## Search over biaxial strain in its plane for a target electron affinity in ZnHgBr4 (single layer)

This section describes a search for the biaxial strain in its plane that brings the electron affinity of ZnHgBr4 (single layer) to 4.366 eV, within a tolerance of 0.010 eV. All runs used HSE06@PBE in GPAW. The crystal structures used here had been relaxed beforehand with PBEsol. Only the settings 0, +1.2, +2.4 and +3.6 % are accessible in these calculations.

The first run, at +2.4 %, gives 4.415 eV. Because the value is too high and one run gives no direction, we made a second run at +3.6 %. This yields 4.513 eV. The value moved away from the target instead of toward it. A run on the other side, at +1.2 %, yields 4.359 eV. That result lies within the tolerance, so the search stops after three runs.